Question: which strain along [100] under uniaxial stress gives AlInCu2O4 (C2/m) a transverse strain of −0.153 %, to within 0.030 %? Runs with CP2K at the PBE level settle it. No setting other than -1, -0.5, +0.5 and +1 % can be run.

The first run, at +1 %, gives −0.311 %. With the value too low and given that a crystal that is stretched in one direction usually shrinks across it, the search continues at −0.5 %: 0.167 %. From a straight line through the last two runs, the estimate is +0.50 %. The run at +0.5 %, nearest to it, gives −0.170 %. The result is within tolerance, which ends the search after three runs.